To find out which biaxial strain in the (001) plane gives Mg4Te3S (Cm) a volume per atom of 30.06 Å³, within 0.04 Å³, we carry out a series of PBEsol calculations in the unnamed code. Calculations are available only at the following settings: -1.5, -0.75, 0, +0.75 and +1.5 %.

At −1.5 %, the first run gives 29.86 Å³. With the result too low, we can rely on a simple physical fact: stretching a crystal usually gives it more volume. The setting that this suggests next is 0 %, and it gives 30.26 Å³.

Drawing a straight line through the two most recent results, the target lies at roughly −0.75 %. At the nearest setting, −0.75 %, the result is 30.06 Å³. This is within the tolerance, so the search ends here after three runs.